Effect of strain along [001] under uniaxial stress on the uniaxial stress of LiMnPO4 (Pnma)

The aim is the strain along [001] under uniaxial stress giving LiMnPO4 (Pnma) a uniaxial stress of 1.9 GPa, within 0.4 GPa, found by PBEsol calculations in VASP. The computed data cover only the settings -3, -1.5, +1.5 and +3 %.

The search starts at -1.5 %, with -2.2 GPa.

The value so far is too low. Since more stretching needs more tensile stress, the next run uses +1.5 %, which gives 2.1 GPa.

This meets the target within the tolerance and concludes the search.